Among 11 crystals with the cubic perovskite structure, a crystal is sought whose band gap is 7.13 eV, to within 0.20 eV. For this purpose the band gap is calculated candidate by candidate with PBE+D4 using the unnamed plane-wave code. The mean atomic mass of each candidate is already known and is listed in the table below.

| candidate | mean atomic mass (u) |
|---|---|
| CsPbBr3 | 116 |
| CsPbCl3 | 89 |
| BaSnO3 | 61 |
| LaAlO3 | 43 |
| RbZnF3 | 42 |
| RbCaF3 | 37 |
| CsPbI3 | 144 |
| TlCdF3 | 75 |
| CsSnI3 | 126 |
| BaZrO3 | 55 |
| KMgF3 | 24 |

The selection makes use of the observation, from earlier results for crystals with the cubic perovskite structure, that a higher mean atomic mass is mostly accompanied by a smaller band gap.

1. As the first candidate, CsSnI3 is taken. Its band gap comes out as 0.26 eV.
2. A crystal with a lower mean atomic mass is needed because the last value is too low. The choice falls on RbCaF3 (mean atomic mass 37 u), which gives 6.48 eV.
3. A linear estimate from the last two results puts the target at a mean atomic mass of about 28 u. The closest remaining candidate is KMgF3 (24 u), for which 7.06 eV is obtained.

With this, the crystal that was sought has been found.